# Target minimum optical phonon frequency of Si5Sn (P3m1): scan over biaxial strain in the (0001) plane

The question was at which biaxial strain in the (0001) plane the minimum optical phonon frequency of Si5Sn (P3m1) would come to 58.78 cm⁻¹, with a tolerance of 0.30 cm⁻¹. Calculations with PET-OMAD-S in UPET were used to answer it. Calculations were possible only at -2.4, -1.2, 0, +1.2 and +2.4 %, so the search was restricted to these settings.

Starting at 0 %, the calculation returned 57.61 cm⁻¹.

The value was below the target. Since a single run gave no direction, we tried -1.2 % next, which gave 52.54 cm⁻¹.

The last step went the wrong way, so the next run was made on the other side, at +1.2 %. It gave 58.65 cm⁻¹.

This was close enough to the target, and we stopped the search at that point.